### Adjustment of pressure to reach the required mean nearest-neighbour distance of Y2C (R-3m)

Target: a mean nearest-neighbour distance of 2.422 Å for Y2C (R-3m), tolerance 0.002 Å. Variable: pressure. Calculations: PBEsol in VASP 6.6.1. Calculations can be carried out for 0, 1.5, 3, 4.5 and 6 GPa only, and at no other setting.

Run 1 at 0 GPa: 2.452 Å. Status: too high. Because pressure usually brings the atoms closer together, the search moves to 1.5 GPa, which yields 2.441 Å. By a linear estimate, the target lies at about 4.1 GPa. Running at the nearest available setting, 4.5 GPa, gives 2.421 Å. This satisfies the tolerance, so no further runs are needed. Total: three runs.